At which thickness of a film with (11-20) faces does the mean nearest-neighbour distance of FeCo (R-3m) reach 2.4037 Å, within 0.0030 Å? We answer this with PET-OMat-S calculations in UPET. The available settings are 3.7, 5, 6.2 and 7.5 Å. No other settings can be run.

At 7.5 Å, the first run gives 2.4137 Å. The starting setting was at the edge of the range, and its value is too high. So the search can only move one way. Next is 6.2 Å, with a result of 2.4119 Å. The last step went the right way but not far enough. The next run is at 5 Å. It gives 2.4029 Å. This is within the tolerance, so the search ends.